At which pressure does the lattice parameter a of MoBi2O6 (Cmce) come to 5.296 Å, to within 0.006 Å? Calculations with PBEsol in VASP are used to answer this. Calculations are available only at the following settings: 0, 4, 8 and 12 GPa.

A first calculation at 0 GPa returns 5.352 Å. So far the result is too high. It is known that pressure usually shortens the lattice parameters. The search therefore moves to 8 GPa, which yields 5.284 Å.

The results at 0 GPa and 8 GPa bracket the target. A run at 4 GPa, which lies between them, yields 5.314 Å. Between the neighbouring settings 4 GPa and 8 GPa the result passes the target of 5.296 Å, but neither setting comes within the tolerance. The setting 8 GPa gives the closest value, 5.284 Å. Interpolating linearly, the target would be reached at roughly 6.4 GPa.